A search over biaxial strain in the (100) plane for a target maximum zone-centre phonon frequency without LO shift in SrAl4 (I4/mmm)

We want to find the biaxial strain in the (100) plane at which SrAl4 (I4/mmm) has a maximum zone-centre phonon frequency without LO shift of 391.85 cm⁻¹, to within 2.00 cm⁻¹. The calculations are done with LDA in SIESTA 5.4.2. The runs can only be carried out at the following settings: -0.8, 0, +0.8 and +1.6 %.

We start at 0 % and obtain 387.63 cm⁻¹. That is too low. With one run we cannot tell which way to go, so a second run is made at +0.8 %. It gives 378.18 cm⁻¹. That moved away from the target, so the next run is at −0.8 %, on the other side. Result: 396.23 cm⁻¹. The search ends without a match. The settings −0.8 % and 0 % are neighbours, and the target of 391.85 cm⁻¹ lies between their results, but neither result is within the tolerance. The closer of the two is 0 %, with 387.63 cm⁻¹. A straight line between the two results reaches the target at about −0.39 %.